**Searching crystals of three elements for a target minimum direct gap**

I searched 12 crystals of three elements for a minimum direct gap of 2.197 eV, allowing 0.100 eV either way, calculating one candidate at a time with PBE+D3 in GPAW 26.7.0. Before these calculations, the crystal structures were relaxed with PBE. For all candidates the mean atomic mass was known beforehand, as listed here.

<table>
<tr><th>candidate</th><th>mean atomic mass (u)</th></tr>
<tr><td>Al2SbAs (R3m)</td><td>63</td></tr>
<tr><td>SiGeS4 (P2_1)</td><td>38</td></tr>
<tr><td>ZnHg2Se3 (C2)</td><td>117</td></tr>
<tr><td>Si3SnO8 (P2/m)</td><td>28</td></tr>
<tr><td>Al3BAs4 (Pm)</td><td>49</td></tr>
<tr><td>GaIn3S6 (R3)</td><td>61</td></tr>
<tr><td>MgZnSe2 (P3m1)</td><td>62</td></tr>
<tr><td>AlGa5P6 (P3m1)</td><td>47</td></tr>
<tr><td>ZnBe3O4 (Amm2)</td><td>20</td></tr>
<tr><td>Si2GeO6 (C222)</td><td>25</td></tr>
<tr><td>AlIn3O6 (Cm)</td><td>47</td></tr>
<tr><td>Mg2AsI (R3m)</td><td>63</td></tr>
</table>

Among crystals of three elements, the earlier calculations mostly pair a higher mean atomic mass with a smaller minimum direct gap. I applied this rule only to crystals of three elements when choosing the next candidate.

First I calculated ZnBe3O4 and got 3.535 eV.

The value lies above the target, so I went on to AlGa5P6, whose mean atomic mass is higher (47 u). It gave 1.670 eV.

The last two results place the target at a mean atomic mass of about 39 u on a straight line. Nearest among the remaining crystals is SiGeS4 (38 u), which gave 1.902 eV.

Following a straight line through the last two results leads to a mean atomic mass of about 27 u. I ran Si3SnO8, the nearest remaining candidate at 28 u, and obtained 2.749 eV.

After four runs, I stopped the search without a match. Judging from the results so far and the rule that guided the search, the wanted crystal should have a mean atomic mass between 28 u and 38 u, but none of the untried candidates lies in that range. The closest result was that of SiGeS4, at 1.902 eV.